We want the biaxial strain in the (0001) plane that brings the density of Zn2NCl (P3m1) to 4.212 g/cm³, to within 0.009 g/cm³. Calculations with SevenNet-0+D3(BJ) in SevenNet are used to find it. Only the settings 0, +1, +2 and +3 % can be used for runs.

A first run at 0 % yields 4.388 g/cm³. The current value is too high. Since stretching a crystal usually lowers its density, the next setting has to lie on the side that corrects this, which is +1 %. It gives 4.325 g/cm³.

The linear estimate from the last two runs is about +2.8 %, so the next run is at +3 %, the nearest available setting. It gives 4.210 g/cm³. The result is within the tolerance, which ends the search.